Using SIESTA with LDA, we looked for the biaxial strain in the (100) plane at which AlBN2 (Cm) attains a density of 3.11 g/cm³, accepting results within 0.01 g/cm³. Runs are available at -1.6, -0.8, 0, +0.8 and +1.6 % and at no other settings.

At -1.6 %, the starting point, the result is 3.17 g/cm³. The value so far is too high. Since stretching a crystal usually lowers its density, the next run moved to -0.8 %, which gave 3.14 g/cm³. A straight line through the last two runs reaches the target at about 0.00 %. The nearest available setting is 0 %, which gives 3.11 g/cm³. That result lies within the tolerance, and no further runs were needed. The search took three runs in total.